A mean nearest-neighbour distance of 2.743 Å, within 0.001 Å, is targeted for CaAlSi (P-6m2) by varying the biaxial strain in the (0001) plane. All runs were made in SIESTA 5.4.2 with PBE. It should be kept in mind that calculations are possible at 0, +0.5, +1 and +1.5 % and at no other settings.

Starting at 0 %, the result is 2.713 Å. The value so far is too low. Since stretching a crystal usually moves its atoms apart, the next run uses +0.5 %, which gives 2.723 Å. From a straight line through the two most recent results, the target should be met near +1.50 %. The run was made at +1.5 %, the nearest possible setting, giving 2.743 Å. The target of 2.743 Å is thus met within tolerance, and the search stops here.